Search among 15 crystals of two elements for one with an effective hole mass of 1.45 mₑ, with a tolerance of 0.06 mₑ. The effective hole mass of each candidate is calculated in turn, with LDA in CP2K. No relaxation was part of these runs. The structures had already been relaxed with PBE.

Previous calculations give these minimum direct gaps for the candidates.

```
candidate      minimum direct gap (eV)
TiO2 (Pbca)                        2.2
CdS (P6_3mc)                       0.7
Si11Ge (Pmm2)                      0.7
TiO2 (Pbcn)                        2.5
Ga2S3 (Cc)                         1.4
Ga2Te3 (Cc)                        0.6
Si2Ge (Cm)                         0.4
MgO (P6_3mc)                       3.1
La2O3 (Ia-3)                       3.5
Si4Ge (C2/m)                       0.9
ZnO (P6_3mc)                       0.6
ZnS (R3m)                          1.8
Ga2Se3 (Cc)                        0.8
ZrO2 (Pbcn)                        4.1
Si7Ge3 (Cm)                        0.8
```

Earlier results for crystals of two elements show that those with a larger minimum direct gap mostly have a larger effective hole mass. This guides the choice among the candidates. A first calculation on CdS returns 0.23 mₑ. Below target, so the next pick is TiO2 (Pbcn), whose minimum direct gap, 2.5 eV, is larger. Result: 1.46 mₑ. That matches the target within tolerance, and the search ends with this crystal.